This search looks for the pressure that brings the lattice parameter a of Ni3Sn2S2 (R-3m) to 5.3495 Å within 0.0080 Å. All runs use PBE in SIESTA. Runs are possible at 0, 2.5, 5 and 7.5 GPa only, so the answer has to be one of these settings.

The first run, at 5 GPa, gives 5.3717 Å. With the value too high, the choice of the next setting follows from the fact that pressure usually shortens the lattice parameters. It is 7.5 GPa, with a result of 5.3333 Å. Between 5 GPa and 7.5 GPa, two neighbouring settings, the result passes through 5.3495 Å, but neither one lies within the tolerance. The nearest result is 5.3333 Å for 7.5 GPa. A straight line between them would reach the target at roughly 6.4 GPa.